The goal is a band gap of 2.46 eV for AlInO3 (R32), within 0.01 eV. We look for the strain along [1-100] under uniaxial stress that gives it. The runs use LDA in SIESTA 5.4.2. There are runs at 0, +0.75, +1.5 and +2.25 %. Those are the only settings we can use.

The search begins at 0 %, which gives 2.55 eV.

With the extreme setting yielding an excessive value in the first run, the remaining candidates all lie on a single side. The subsequent calculation at +1.5 % returns 2.46 eV. That is close enough to the target. The search took two runs.